At which strain along [0001] under uniaxial stress does the volume per atom of InSb (wurtzite) reach 34.535 Å³? We allow a tolerance of 0.050 Å³ and find the answer with PET-MAD-S 1.6 calculations in UPET. The settings available to us are limited to -2.4, -1.2, 0, +1.2 and +2.4 %, so the search has to stay within these values.

To start, we run the calculation at 0 %. It gives 34.978 Å³. Let us use what we know from physics. The current value is too high, and stretching a crystal usually gives it more volume. That points us toward -1.2 %, and the calculation gives 34.736 Å³. If we draw a straight line through the last two results, it meets the target at roughly -2.2 %. We take the closest available setting, -2.4 %, and get 34.515 Å³. This is close enough to the target of 34.535 Å³, so the search ends after three runs.